We want to find which of 10 crystals of four elements has a maximum zone-centre phonon frequency without LO shift of 341.86 cm⁻¹, within 10.00 cm⁻¹. We calculate the maximum zone-centre phonon frequency without LO shift for one candidate at a time with PET-OMat-S in UPET.

For every candidate, the mean atomic mass is already known. The table shows these values.

| candidate | structure | mean atomic mass (u) |
|---|---|---|
| Ti2TaNi3Ge3 | Amm2 | 74.52 |
| LaHfCoAu | Amm2 | 143.33 |
| TiTa2NbO8 | Cmmm | 52.56 |
| MgPb5Te3Se3 | P3m1 | 140.00 |
| Al3Ga2InSb6 | P3m1 | 88.81 |
| TaNiSiGe | Pmn2_1 | 85.09 |
| AlAgAu5Sn | R3m | 154.80 |
| AlInCu2Pt2 | P-6m2 | 109.84 |
| Pr3BePTe4 | P-43m | 108.12 |
| Ce2Al2SiGe | Imm2 | 72.49 |

Earlier results for crystals of four elements show that those with a higher mean atomic mass mostly have a lower maximum zone-centre phonon frequency without LO shift. I use this to guide the choice. For the first candidate, AlInCu2Pt2, we obtain 270.78 cm⁻¹. The value falls short of the target. We therefore try Al3Ga2InSb6, which has a lower mean atomic mass of 88.81 u, and obtain 307.05 cm⁻¹. From a linear estimate based on the last two results, we expect the target near a mean atomic mass of 68.63 u. The nearest remaining candidate is Ce2Al2SiGe, at 72.49 u, which yields 429.72 cm⁻¹. We fit a straight line to the last two results and obtain a mean atomic mass of about 84.18 u for the target. The closest remaining candidate, TaNiSiGe with 85.09 u, gives 338.33 cm⁻¹. The search stops here, after four runs, because this crystal meets the target closely enough.